## Transverse strain of Rb4VGaF12 (P-3m1) as a function of strain along [0001] under uniaxial stress

This search seeks the strain along [0001] under uniaxial stress at which the transverse strain of Rb4VGaF12 (P-3m1) equals -0.411 % within 0.050 %, computed with PET-MAD-S 1.6 in UPET. The accessible settings are restricted to -3, -1.5, +1.5 and +3 %.

Starting at +1.5 % gives -0.204 %. With the value too high, the next step follows from physics: a crystal that is stretched in one direction usually shrinks across it. Hence +3 %, giving -0.432 %.

This meets the target of -0.411 % within tolerance, ending the search after two runs. By interpolation, the value -0.411 % itself corresponds to about +2.86 %.